### Workflow record: minimum direct gap of SiGe (I-4m2) controlled by strain along [110] under uniaxial stress

This search looked for the strain along [110] under uniaxial stress that brought the minimum direct gap of SiGe (I-4m2) to 0.333 eV, with a tolerance of 0.010 eV, using PBEsol in CP2K. Calculations could be carried out only at 0, +1, +2 and +3 %.

Starting at 0 %, the calculated value was 0.480 eV. A value that was too high came from the first run, which had used the setting at the end of the range. The search therefore continued with +2 % on the only side left, and this run gave 0.356 eV.

The direction was right but the distance too short, so +3 % was tried next and gave 0.298 eV. No setting satisfied the tolerance. The results for the neighbouring settings +2 % and +3 % enclosed the target of 0.333 eV, and the closer one was for +2 %, at 0.356 eV. A straight line through both results crossed the target at about +2.4 %.